Finding the biaxial strain in the (0001) plane at which TiSe2 (CdI2 type) has a desired volume per atom

Using VASP with PBE+D3(BJ), we searched for the biaxial strain in the (0001) plane that brought the volume per atom of TiSe2 (CdI2 type) to 20.071 Å³, within a tolerance of 0.050 Å³. Only the settings -1.5, -0.75, 0, +0.75 and +1.5 % were available for the calculations.

A first calculation was performed at 0 % and yielded 20.493 Å³.

The value obtained so far was too high. Since stretching a crystal usually gives it more volume, the search moved to -0.75 %, which gave 20.268 Å³.

A straight line through the last two runs reached the target at about -1.41 %. The nearest available setting, -1.5 %, gave 20.053 Å³.

With this value within the tolerance, the search ended.